Calculations with PBE+D4 in CP2K, one candidate at a time, should find which of 8 sheets that contain tellurium has an effective electron mass of 0.09 mₑ within 0.01 mₑ. The following table collects the minimum direct gap of the candidates, as earlier calculations give it.

```
candidate,form,minimum direct gap (eV)
Bi2Te2Se,2 layers,0.60
InBi2SbTe6,single layer,0.87
Ga4TeSe2S,single layer,1.40
Al4TeSe2S,single layer,1.55
Bi3SbTe6,2 layers,0.56
In4TeSe2S,single layer,1.28
Bi2TeSe2,single layer,1.28
Ga2TeSe,3 layers,0.90
```

Earlier results for sheets that contain tellurium show that those with a larger minimum direct gap mostly have a larger effective electron mass, and this guides the choice of the next candidate.

We begin with InBi2SbTe6 and obtain 0.32 mₑ.

Too high, so we pick a crystal with a smaller minimum direct gap, namely Bi3SbTe6 at 0.56 eV. It yields 0.09 mₑ.

So the search ends here, with the crystal it looks for.